# Finding a target Debye temperature among crystals of space group Pm

Task: which of 12 crystals of space group Pm has a Debye temperature of 217.8 K, within 10.0 K? We calculate the Debye temperature with SevenNet-l3i5 in SevenNet, one candidate at a time. Earlier calculations provide one more number per candidate, the mean nearest-neighbour distance. See the table.

| candidate | mean nearest-neighbour distance (Å) |
|---|---|
| V2W3C2N3 | 2.141 |
| HfTiCr2N2 | 2.018 |
| Zn6WMoN8 | 1.947 |
| PdPt2RuSi4 | 2.434 |
| NiPt3Si2Ge2 | 2.422 |
| Ni6Ir2Si3Ge | 2.324 |
| Pd2PtIrSi4 | 2.422 |
| TiTaNbC3 | 2.206 |
| Al3In5Sb5P3 | 2.597 |
| TiV3CoPd3Si4 | 2.407 |
| Si5Sn3 | 2.469 |
| Si3GeSn2N8 | 1.805 |

Among crystals of space group Pm, the Debye temperature is mostly lower where the mean nearest-neighbour distance is larger. This is known from earlier results. We choose candidates with it in mind. The search begins with TiV3CoPd3Si4, which gives 399.1 K. This is too high. So we pick a crystal with a larger mean nearest-neighbour distance: Al3In5Sb5P3, with 2.597 Å. It gives 221.6 K. The search ends here, after two runs. This is the crystal we looked for.